## Search over biaxial strain in the (100) plane for a given volume per atom of Hf3CN2 (P2/m)

This search varies the biaxial strain in the (100) plane for Hf3CN2 (P2/m). The target volume per atom is 11.96 Å³, within 0.03 Å³. Each run is a calculation with PBEsol in VASP. The choice of setting is limited to 0, +1, +2 and +3 %.

Run 1 is at 0 %. It gives 11.62 Å³.

Result so far: too low. From physics, stretching a crystal usually gives it more volume. The search therefore continues with +1 %, which gives 11.79 Å³.

Drawing a straight line through the last two results points to about +2.0 %. The next run is at +2 %, the nearest possible. It gives 11.96 Å³.

This is within the tolerance. The search ends.